For BiTeI (single layer), the biaxial strain in its plane giving a minimum direct gap of 1.901 eV (within 0.006 eV) is determined by PBEsol+D3 calculations in GPAW 26.7.0. Results can be obtained for -0.75, 0, +0.75 and +1.5 %, but not for intermediate or other settings.

At 0 %, the first run yields 1.933 eV. This lies above the target. To find the direction, a second run is made at −0.75 %, which gives 1.956 eV.

A straight line through the last two runs reaches the target at about +1.04 %. The nearest available setting, +0.75 %, gives 1.904 eV. With the target of 1.901 eV met within tolerance, no further run is needed. The search took three runs.